The question is which share of Cl replaced by Br gives YClO (P4/nmm) a volume per atom of 21.841 Å³, to within 0.200 Å³. I answered it with PBE calculations in Quantum ESPRESSO 7.5. Runs are only available at 0, 25, 50, 75 and 100 %.

I started at 100 % and got 22.897 Å³.
The value from the first run, at the edge of the available settings, is too high. That leaves one direction only, and 50 % gives 21.337 Å³.
A linear estimate from the last two runs points to about 66 %, so I ran the nearest setting, 75 %: 22.385 Å³.
50 % and 75 % sit next to each other and their results straddle 21.841 Å³, but both fall outside the tolerance. The nearer one is 50 %, at 21.337 Å³. A linear estimate between them gives roughly 62 %.